The task is to find, among 15 crystals that contain mercury, a crystal with a bulk modulus of 53.8 GPa, within 1.0 GPa. Candidates are calculated one at a time with PET-OMAD-S in UPET.

Earlier calculations give the following values of volume per atom for the candidates.

```json
[
  {"candidate": "ZnHg3S4", "structure": "Cm", "volume per atom (Å³)": 23.6},
  {"candidate": "MgHgS2", "structure": "P3m1", "volume per atom (Å³)": 23.9},
  {"candidate": "Sr3Ca3Au2Hg2", "structure": "Amm2", "volume per atom (Å³)": 30.3},
  {"candidate": "Mg2HgSe2S", "structure": "Cmc2_1", "volume per atom (Å³)": 25.7},
  {"candidate": "Cs2HgSnTe4", "structure": "I-42m", "volume per atom (Å³)": 37.7},
  {"candidate": "ZnHgS2", "structure": "Cm", "volume per atom (Å³)": 22.1},
  {"candidate": "Mg2BeHg2Te5", "structure": "R3m", "volume per atom (Å³)": 31.6},
  {"candidate": "ZnHg3Te2Se2", "structure": "Cm", "volume per atom (Å³)": 29.9},
  {"candidate": "Cd2HgS3", "structure": "Imm2", "volume per atom (Å³)": 24.9},
  {"candidate": "Zn2CdHgSe2S2", "structure": "P3m1", "volume per atom (Å³)": 23.6},
  {"candidate": "Zn3HgTe2S2", "structure": "P3m1", "volume per atom (Å³)": 24.8},
  {"candidate": "Cd3HgS4", "structure": "Cm", "volume per atom (Å³)": 24.9},
  {"candidate": "CdHgTeSe", "structure": "R3m", "volume per atom (Å³)": 31.4},
  {"candidate": "Hg8SeS7", "structure": "P3m1", "volume per atom (Å³)": 25.7},
  {"candidate": "Mg2HgO3", "structure": "I4/mmm", "volume per atom (Å³)": 11.4}
]
```

As a guide, earlier data on crystals that contain mercury show that the bulk modulus is mostly lower for those whose volume per atom is larger.

First, Mg2HgO3 is calculated. Its bulk modulus is 139.6 GPa.

The value lies above the target, so ZnHg3Te2Se2, whose volume per atom is larger at 29.9 Å³, is calculated next. It gives 46.6 GPa.

The result is too low. The next candidate, Mg2HgSe2S, has a smaller volume per atom (25.7 Å³) and gives 49.4 GPa.

A straight line through the last two results puts the target at a volume per atom of about 19.1 Å³. Of the remaining candidates, ZnHgS2 comes nearest (22.1 Å³) and gives 65.8 GPa.

The linear estimate from the last two results is a volume per atom of about 24.7 Å³. Zn3HgTe2S2, with 24.8 Å³, is the nearest remaining candidate. Its result is 52.7 GPa.

The value lies below the target, so MgHgS2, whose volume per atom is smaller at 23.9 Å³, is calculated next. It gives 56.9 GPa.

The search ends without a match. From the results so far and the rule that guided the search, the wanted crystal should have a volume per atom between 23.9 Å³ and 24.8 Å³, but none of the untried candidates lies in that interval. The closest result was that of Zn3HgTe2S2, at 52.7 GPa.